For MgSe (wurtzite), the task is to tune the pressure until the band gap is 2.993 eV to within 0.020 eV. The calculations were done with PBE in SIESTA. The calculations can only be done at 0, 1.5, 3, 4.5 and 6 GPa. Any answer has to come from that set.

The first run, at 0 GPa, gives 2.569 eV. Since the first run used an extreme setting and its value was too low, the search can only move one way from there. The next run, with 1.5 GPa, gave 2.705 eV. A straight-line fit to the last two runs points to about 4.7 GPa. The nearest setting is 4.5 GPa, with a result of 2.917 eV. The linear estimate from the last two runs is about 5.6 GPa. I used the nearest available setting, 6 GPa, and got 2.987 eV. Good enough, as it's inside the tolerance, and the search ends there.